We want the share of Si replaced by Hf at which Si2GeN4 (Pm) has a mean nearest-neighbour distance of 1.849 Å, within 0.010 Å. To find it, runs are made with PET-OMAD-S in UPET. Calculations can be run only at the following settings: 0, 25, 50, 75 and 100 %.

Starting at 50 %, we obtain 1.819 Å. That is too low, and one run does not show which way to go, so a second run is made at 100 %. It gives 1.938 Å. Since the target falls between the values at 50 % and 100 %, we try 75 %, which lies in between, and obtain 1.871 Å. The target of 1.849 Å lies between the results for 50 % and 75 %, which are neighbouring settings, yet neither result falls within the tolerance. The closer of the two is 75 %, with 1.871 Å. A straight line between the two results reaches the target at about 64 %.